## Tuning the density of GaAl3N4 (P-4m2) through the pressure

To find the pressure that gives GaAl3N4 (P-4m2) a density of 4.26 g/cm³ (within 0.02 g/cm³), I ran SIESTA with PBEsol at several settings. Keep in mind that the settings are limited to 0, 5, 10, 15 and 20 GPa.

At 0 GPa, the result was 3.98 g/cm³. The value so far is too low. We know that pressure raises the density. So I tried 10 GPa next. It gives 4.17 g/cm³.

Drawing a straight line through the last two points gives about 14.7 GPa. The closest I could run was 15 GPa, which gave 4.25 g/cm³. This lies within the tolerance of the target. The search took three runs.